Matching a set Fermi velocity for TiNbC2 (R-3m) by varying the shear strain between [1-100] and [11-20]

The aim is to find the shear strain between [1-100] and [11-20] at which the Fermi velocity of TiNbC2 (R-3m) reaches 6.01 ×10⁵ m/s, to within 0.01 ×10⁵ m/s. This is determined from calculations with PBE in VASP. Results can only be obtained for 0, +1.8, +3.6 and +5.4 %.

The search begins at 0 %, which gives 6.07 ×10⁵ m/s.

With the first result too high at an end of the range, only one side of the settings was left to try. Setting +3.6 % came next and yielded 6.01 ×10⁵ m/s.

This lies within the tolerance, so the search ends here.